Finding the biaxial strain in the (0001) plane that gives ScAlN2 (P3m1) the wanted mean nearest-neighbour distance

At what biaxial strain in the (0001) plane does the mean nearest-neighbour distance of ScAlN2 (P3m1) come to 1.9592 Å (within 0.0010 Å)? To find out, we ran PBE calculations in Quantum ESPRESSO 7.5. Runs can only be done at the following settings: -3, -1.5, 0, +1.5 and +3 %.

The first run, at 0 %, gives 1.9533 Å. Running +1.5 % next gives 1.9596 Å. The choice of side comes from the fact that stretching a crystal usually moves its atoms apart, and the value before it was too low.

With that, the result is inside the tolerance and no further runs are needed. For reference, interpolation between the runs gives about +1.40 % for exactly 1.9592 Å.